I sought the biaxial strain in the (001) plane at which the volume per atom of YRe2SiC (Cmcm) comes to 15.890 Å³ with a tolerance of 0.030 Å³, running PET-OMat-S calculations in UPET 0.3.1 at several settings. Calculations are available only at the following settings: -2, -1, 0, +1 and +2 %.

At 0 %, the starting point, the result is 15.717 Å³.
The search has so far produced a value that is too low. As stretching a crystal usually gives it more volume, the setting to try next is +1 %. Its result is 15.886 Å³.
This meets the target of 15.890 Å³ within the tolerance, which concludes the search.